### Tuning the band gap of BeSe (zinc blende) through the share of Be replaced by Mn

I wanted to find the share of Be replaced by Mn at which BeSe (zinc blende) has a band gap of 3.60 eV (tolerance 0.20 eV), so I ran GPAW with PBEsol at several settings. Before these calculations I had relaxed the crystal structures with r2SCAN. Of all the settings, only 0, 25, 50, 75 and 100 % are open to me for runs.

Starting at 50 %, I got a value of 0.40 eV. The result fell short of the target. I needed a second point to find the direction, so I tried 0 %. That gave 3.70 eV. So 0 % is the answer, with 3.70 eV. I needed two runs to get there.